**Finding the biaxial strain in the (111) plane that gives InP (zinc blende) the right volume per atom**

This search looks for the biaxial strain in the (111) plane that brings the volume per atom of InP (zinc blende) to 25.92 Å³, to within 0.04 Å³, using PBEsol in VASP. Because runs can only be performed at -0.75, 0, +0.75 and +1.5 %, the question comes down to choosing among these settings.

The first run, at -0.75 %, gives 25.14 Å³. So far the result is too low. Physics offers a guide here: stretching a crystal usually gives it more volume. Following that hint, the next run uses +0.75 % and yields 25.67 Å³. On a linear estimate, the target lies at about +1.46 %. The nearest setting that can be used is +1.5 %, and it gives 25.94 Å³. With that, the target of 25.92 Å³ is met within the tolerance, and three runs turned out to be enough.